Using the unnamed code with HSE06, the bulk modulus is calculated for one candidate at a time, to find which of 11 crystals of space group P-43m has a value of 72.66 GPa, within 4.00 GPa. The table below lists the volume per atom of each candidate, taken from earlier calculations.

```
candidate    volume per atom (Å³)
MgZn7Si4                   17.634
In3BN4                     12.368
BeCu3S4                    16.640
Pt4Si5Ge3                  16.651
Zn3GaN4                    11.791
Ti4NiPt3Ge4                16.726
ScAl3N4                    11.350
Ti4Ni3PtGe4                15.389
Sc3AlN4                    13.331
Pt4Si3Ge5                  17.190
MgBe7C4                     7.472
```

Among crystals of space group P-43m, the bulk modulus has mostly been found to decrease as the volume per atom becomes larger in earlier results, so this helped decide which candidate to try next. The search starts with ScAl3N4, which gives 191.71 GPa. Since the result is above the target, a crystal with a larger volume per atom is chosen next. This is MgZn7Si4, whose volume per atom is 17.634 Å³, and it gives 73.03 GPa. This is within the tolerance of the target, so this crystal is the one that was looked for.